### ScB2N3 (Cm): setting the minimum direct gap through the choice of biaxial strain in the (001) plane

The aim was a minimum direct gap of 0.56 eV for ScB2N3 (Cm), to within 0.02 eV, by adjusting the biaxial strain in the (001) plane. The calculations used LDA in CP2K. These values refer to structures relaxed beforehand with PBE. Runs are possible at 0, +0.5, +1 and +1.5 % and at no other settings.

At +0.5 %, the calculation gives 0.60 eV. The value is above the target. Since one point does not indicate the direction, I tried 0 % next, which gave 0.50 eV. Neither 0 % nor +0.5 % gives a result within the tolerance, although the target of 0.56 eV lies between their results and the two are neighbouring settings. The search therefore ends with no match. The better of the two is +0.5 %, at 0.60 eV, and a straight line between the results would meet the target near +0.30 %.